Calculations with r2SCAN+D3(BJ) (VASP) were run on one candidate after the other to find which of 11 point defects in crystals that contain magnesium has a change in volume per atom of -3.925 %, with a tolerance of 0.100 %. Earlier calculations provide the distance to the site's neighbours of each candidate, as given in the table below.

| candidate | crystal structure | defect | mean distance to neighbours (Å) |
|---|---|---|---|
| Mg2H2O3 | P-3m1 | P-doped, cell of 28 atoms | 2.36 |
| MgGeP2 | I-42d | 25% Ag | 2.48 |
| Mg2In | P-62m | 16.7% Au | 3.03 |
| Mg3Bi | Cu3Au type | 25% Cd | 3.09 |
| Mg3ZnO4 | R-3m | 16.7% Al | 1.95 |
| Mg8SiGe3 | Pm-3m | In-doped, cell of 24 atoms | 2.78 |
| MgI2 | CdI2 type | Br-doped, cell of 27 atoms | 2.72 |
| MgAuSb | I-4m2 | 25% Sn, −2% biaxial strain in the (001) plane | 2.74 |
| MgSnO2 | Pm | In-doped, cell of 24 atoms | 2.29 |
| MgZnSe2 | R3m | 25% P | 2.49 |
| MgZnCl4 | P-4m2 | Au-doped, cell of 24 atoms | 2.51 |

Earlier results for point defects in crystals that contain magnesium show that those with a larger distance to the site's neighbours mostly have a smaller change in volume per atom. This trend guided the choice of candidates. To begin, MgAuSb with 25% Sn is taken, giving a change in volume per atom of -0.805 %. Too high. A crystal with a larger distance to the site's neighbours is chosen, Mg2In with 16.7% Au (3.03 Å), and gives -3.969 %. Because this result lies within the tolerance, this crystal is the one sought, identified after two runs.